The question is which of 15 crystals of space group P-4m2 has a transverse speed of sound of 1.926 km/s, within 0.100 km/s. The transverse speed of sound is calculated for one candidate at a time with vdW-DF-cx in SIESTA. The table below lists the volume per atom for each candidate, taken from earlier calculations.

| candidate | volume per atom (Å³) |
|---|---|
| Si3Ge | 21.302 |
| HfSiC2 | 13.134 |
| Si3Sn | 23.906 |
| Al3CuP2Te2 | 24.176 |
| GaTlSb2 | 33.613 |
| In2SbP | 30.651 |
| Al2SbAs | 26.489 |
| HfSnC2 | 16.243 |
| In2AsP | 27.653 |
| GaAgTe2 | 30.669 |
| SiSnC2 | 13.226 |
| AgGaS2 | 21.539 |
| AlTlSb2 | 33.601 |
| GeSnPb2 | 35.937 |
| Al3CuP2Se2 | 21.531 |

Among crystals of space group P-4m2, a larger volume per atom has mostly gone with a lower transverse speed of sound in earlier results. The choice of candidates follows this trend.

The search opens with Al3CuP2Te2, which gives 2.778 km/s.

Since the result is above the target, the next candidate has a larger volume per atom. The choice is In2SbP (30.651 Å³), which gives 2.114 km/s.

Linear estimation from the last two results suggests a volume per atom of about 32.484 Å³. With 33.601 Å³, AlTlSb2 is the nearest candidate left. It yields 1.834 km/s.

Here the search stops, since this crystal meets the target within the tolerance.